# Selecting among films with (100) faces by their minimum direct gap

The question addressed here is which of 14 films with (100) faces reaches a minimum direct gap of 2.62 eV, allowing a deviation of 0.08 eV. Candidates were calculated singly with PBE in Quantum ESPRESSO. Earlier calculations provide the mean nearest-neighbour distance for every candidate, as given in the following table.

<table>
<tr><th>candidate</th><th>crystal structure</th><th>film</th><th>mean nearest-neighbour distance (Å)</th></tr>
<tr><td>In2Se3(100)</td><td>Imm2</td><td>10.4 Å</td><td>2.56</td></tr>
<tr><td>Ga2O3(100)</td><td>C2/m</td><td>6.1 Å</td><td>1.89</td></tr>
<tr><td>AlGaO3(100)</td><td>C2/m</td><td>20.9 Å</td><td>1.85</td></tr>
<tr><td>Sr2TiSnO6(100)</td><td>I4/m</td><td>8.5 Å</td><td>2.05</td></tr>
<tr><td>Cd4PbSe5(100)</td><td>Imm2</td><td>4.4 Å</td><td>2.63</td></tr>
<tr><td>LiGeBO4(100)</td><td>I-4</td><td>9.1 Å</td><td>1.58</td></tr>
<tr><td>Pb5SeS4(100)</td><td>C2/m</td><td>12.3 Å</td><td>2.80</td></tr>
<tr><td>TiGeO4(100)</td><td>P-42_1m</td><td>6.8 Å</td><td>1.86</td></tr>
<tr><td>GeO2(100)</td><td>Pbcn</td><td>8.8 Å</td><td>1.85</td></tr>
<tr><td>ScInO3(100)</td><td>C2/m</td><td>5.8 Å</td><td>2.08</td></tr>
<tr><td>TiWO5(100)</td><td>Pmn2_1</td><td>5.7 Å</td><td>1.78</td></tr>
<tr><td>Sr2MgB2O6(100)</td><td>C2/m</td><td>8.0 Å</td><td>1.67</td></tr>
<tr><td>MgSb2O6(100)</td><td>P4_2/mnm</td><td>7.1 Å</td><td>1.98</td></tr>
<tr><td>MgGeN2(100)</td><td>Pna2_1</td><td>11.1 Å</td><td>1.88</td></tr>
</table>

For films with (100) faces, earlier results indicate that the minimum direct gap is mostly smaller where the mean nearest-neighbour distance is larger. The choice of candidates follows this tendency.

Starting with GeO2(100), the result is 1.84 eV. The next candidate is LiGeBO4(100), selected for its smaller mean nearest-neighbour distance of 1.58 Å, since the previous value was too low. Its result is 3.37 eV. Linear estimate from the last two results: a mean nearest-neighbour distance of about 1.71 Å. The closest remaining candidate is Sr2MgB2O6(100), at 1.67 Å. It gives 3.17 eV. The next candidate is TiWO5(100), selected for its larger mean nearest-neighbour distance of 1.78 Å, since the previous value was too high. Its result is 2.48 eV. The search ends here without a match. Going by the results so far and the rule that guided the search, the wanted crystal should have a mean nearest-neighbour distance between 1.67 Å and 1.78 Å, but none of the untried candidates falls in that range. The closest result was that of TiWO5(100), at 2.48 eV.